This search asks which of 11 sheets that contain indium has an ionisation energy of 5.890 eV to within 0.100 eV. Candidates are calculated one by one with HSE06, using VASP 6.6.1. We took the structures as relaxed with PBE+D3(BJ) and did not relax them again.

The band gap of each candidate is known from previous calculations and is given in the table.

| candidate | form | band gap (eV) |
|---|---|---|
| InTe | turned 180°, Te over In | 1.553 |
| InClO | single layer | 4.141 |
| GaInTe2 | single layer | 2.195 |
| InAgI4 | single layer | 1.647 |
| InBiTeSe2 | single layer | 0.965 |
| Ga5InTe6 | 2 layers | 1.822 |
| GaInSeS | single layer | 2.278 |
| InAgCl4 | 2 layers | 3.378 |
| InSe | 4 layers | 1.983 |
| InS | 3 layers | 2.068 |
| InCuTe2 | 2 layers | 1.281 |

In earlier results for sheets that contain indium, a larger band gap usually came with a higher ionisation energy. The search makes use of this.

The first candidate is InClO, and its ionisation energy comes out as 8.724 eV. This is too high, so we go to a crystal with a smaller band gap: Ga5InTe6, whose band gap is 1.822 eV. It gives 5.273 eV. Linear estimation from the last two results points to a band gap of about 2.237 eV. Next is GaInSeS, closest at 2.278 eV, giving 6.388 eV. From the last two results, a linear estimate suggests a band gap of about 2.074 eV. We take InS, the nearest remaining crystal at 2.068 eV, and get 6.456 eV. With InS, we moved away from the target, which the rule of thumb did not predict. The band gap alone does not decide the outcome. The search continues. We need a lower value, so we choose InSe with its smaller band gap of 1.983 eV. It gives 5.862 eV. So this is the crystal that matches the target of 5.890 eV, and the search ends.